Task: find the strain along [1-100] under uniaxial stress at which GaInO3 (R-3) has a volume per atom of 11.531 Å³, give or take 0.005 Å³. Each run uses PET-OMat-S in UPET. Calculations can be run at -2.4, -1.6, -0.8 and 0 %, and at no other setting.

To begin, we take 0 %. This yields 11.624 Å³. The result so far is too high. Physics gives a guide here: stretching a crystal usually gives it more volume. Following it, we choose −1.6 % and obtain 11.561 Å³. Fit a straight line to the last two points. It meets the target at about −2.36 %. So the next run is at −2.4 %, the nearest setting, and gives 11.532 Å³. That lies within the tolerance. The search is complete after three runs.